Of 12 crystals that contain magnesium, one was sought with a band gap of 4.244 eV, within 0.100 eV. The band gap was calculated candidate by candidate, using PBE0 in the unnamed plane-wave code. Before these runs, the structures had been relaxed using PBE. The table gives the known mean atomic mass of every candidate.

| candidate | structure | mean atomic mass (u) |
|---|---|---|
| MgAlInO4 | R3m | 32.9 |
| MgZnO2 | Pmn2_1 | 30.4 |
| MgZnO2 | Pmc2_1 | 30.4 |
| MgSnO3 | C2/m | 38.2 |
| MgO | rock salt | 20.2 |
| MgS | P6_3mc | 28.2 |
| Mg2SiO4 | spinel | 20.1 |
| MgGeO3 | C2/m | 29.0 |
| MgS | rock salt | 28.2 |
| Mg3ZnO4 | Pm-3m | 25.3 |
| MgS2 | R-3m | 29.5 |
| Mg3ZnO4 | R-3m | 25.3 |

Earlier results for crystals that contain magnesium showed that those with a higher mean atomic mass mostly had a smaller band gap. This guided the choice of candidates. Run 1 was on MgGeO3. The band gap came to 5.229 eV. Too high, so a crystal with a higher mean atomic mass was taken next: MgAlInO4 (mean atomic mass 32.9 u). It gave 4.784 eV. From a straight line through the last two points, the target lay at a mean atomic mass of about 37.6 u. MgSnO3, at 38.2 u, was the closest match left, and it gave 4.334 eV. Its result lay within the tolerance, so this was the crystal looked for. The search ended after three runs.